For ScAl (CsCl type), the biaxial strain in the (001) plane is sought at which the in-plane stress equals 0.697 GPa within a tolerance of 0.200 GPa. The calculations are done with LDA in VASP. A run may be performed at each of the settings -2.4, -1.2, +1.2 and +2.4 %, but at no other setting.

The search begins at -1.2 %, where the result is -0.726 GPa. It is known that more stretching needs more tensile stress. As the value so far is too low, the next setting lies on the side this indicates, and the run at +1.2 % gives 0.807 GPa. This result is acceptable within the tolerance, which ends the search.